The task is to find, among 14 crystals of space group P-4m2, a crystal whose mean nearest-neighbour distance is 2.689 Å to within 0.030 Å. Each candidate is calculated separately using MACE 0.3.16 with MACE-MPA-0+D3(BJ).

Here is the mean atomic mass of every candidate, known in advance.

| candidate | mean atomic mass (u) |
|---|---|
| CdHgS2 | 94 |
| GaAlSb2 | 85 |
| KTiCuN2 | 36 |
| GaAlAs2 | 62 |
| Al2SbP | 52 |
| HgZnTe2 | 130 |
| GaAlN2 | 31 |
| HfVO4 | 49 |
| Hf3TiO8 | 59 |
| GaAlP2 | 40 |
| Zn2TeS | 73 |
| ZrTiNi2Ge2 | 67 |
| MgCdS2 | 50 |
| In2CuAgS4 | 66 |

Earlier results for crystals of space group P-4m2 show that those with a higher mean atomic mass mostly have a larger mean nearest-neighbour distance, and I used this to guide my choice. I started with HfVO4. Its mean nearest-neighbour distance comes out as 1.990 Å. The value is too low. So the next pick is HgZnTe2, whose mean atomic mass is higher, at 130 u. It gives 2.706 Å. This is the crystal I was looking for, so the search ends after two runs.